**Search over biaxial strain in the (010) plane for a target volume per atom in NiCu2Ag3Sn2 (Amm2)**

Sought here is the biaxial strain in the (010) plane that gives NiCu2Ag3Sn2 (Amm2) a volume per atom of 16.58 Å³ within 0.01 Å³. The values come from PET-OMat-S in UPET. At settings other than -2.25, -1.5, -0.75 and 0 %, no runs can be done.

A first calculation at 0 % returns 16.75 Å³. The value so far is too high. Since stretching a crystal usually gives it more volume, the next run moves to -0.75 %, which gives 16.66 Å³. From the last two results, a straight line suggests roughly -1.42 %. The nearest choice is -1.5 %, which gives 16.58 Å³. The target of 16.58 Å³ is met within the tolerance, and the search is complete after three runs.